It is to be determined at which biaxial strain in the (0001) plane the mean nearest-neighbour distance of Te (P3_221) is 2.9228 Å, with a tolerance of 0.0004 Å. PBE+D3(BJ) calculations in VASP are used for this. Runs are possible at -2.25, -1.5, -0.75 and 0 % and at no other settings.

A first run was made at -0.75 %, giving 2.9200 Å. As the value is too low and the direction could not yet be judged, a second run was carried out at 0 %. A value of 2.9168 Å was obtained.

A straight line through the last two runs reaches the target at about -1.41 %. The nearest available setting, -1.5 %, was run next and gave 2.9230 Å. The value is accepted, since it falls within the tolerance of the target. The search ends after three runs.